# Band gap as a selection criterion within crystals of space group P3m1

The aim is to find, among 12 crystals of space group P3m1, a crystal whose band gap is 1.50 eV to within 0.09 eV. The band gap was computed with PBEsol in FLEUR, one candidate at a time. Before these calculations, the structures were relaxed with a different method, r2SCAN. The following table gives the known mean atomic mass of each candidate.

| candidate | mean atomic mass (u) |
|---|---|
| Zr3HfCN3 | 63 |
| AlB2As3 | 46 |
| MgSiN2 | 20 |
| CsMgBiH6 | 41 |
| TaNbC | 95 |
| InBN2 | 38 |
| MgHfN2 | 58 |
| Ga3SbAsP | 73 |
| MgTiN2 | 25 |
| MgZrN2 | 36 |
| InAg | 111 |
| TiTaCo9W | 79 |

The choice is guided by earlier results for crystals of space group P3m1: those with a higher mean atomic mass mostly have a smaller band gap.

1. The search begins with AlB2As3. Its band gap is 0.28 eV.
2. Since the result is too low, we moved to a lower mean atomic mass and calculated MgSiN2 (20 u), obtaining 1.68 eV.
3. A straight line through the last two results puts the target at a mean atomic mass of about 23 u. Of the candidates left, MgTiN2 comes nearest (25 u), and it gives 1.50 eV.

This crystal is the one we were looking for, and the search ends here.